Using r2SCAN in the unnamed plane-wave code, we look through 12 crystals of space group Imm2 one by one for a formation energy of −0.3903 eV/atom, within 0.0600 eV/atom. We already have the mean nearest-neighbour distances of all the candidates from earlier work:

| candidate | mean nearest-neighbour distance (Å) |
|---|---|
| Li3Co4Ni2Ge3 | 2.39 |
| Nb2AsP | 2.56 |
| AlIn3P2N2 | 2.18 |
| Al5Sb3As2 | 2.53 |
| Al2In3N5 | 1.97 |
| Sr2CdWO6 | 2.10 |
| Zn2CdWO6 | 1.93 |
| In5SbAs4 | 2.66 |
| SiGeSnPbO8 | 1.87 |
| YScInN3 | 2.30 |
| Zn3TeSeS | 2.45 |
| ZrAu7Pt | 2.81 |

Previous results for crystals of space group Imm2 point to a trend: a larger mean nearest-neighbour distance mostly comes with a higher formation energy. The search follows this trend.

A first calculation, for Sr2CdWO6, yields a formation energy of −2.5665 eV/atom. This is below the target, so we move to a crystal with a larger mean nearest-neighbour distance, namely ZrAu7Pt (2.81 Å), which gives −0.2200 eV/atom. The last two results, taken on a straight line, reach the target at a mean nearest-neighbour distance of approximately 2.76 Å. The candidate closest to this value is In5SbAs4 (2.66 Å), for which the result is −0.3513 eV/atom. The result meets the target of −0.3903 eV/atom, so this is the crystal we wanted.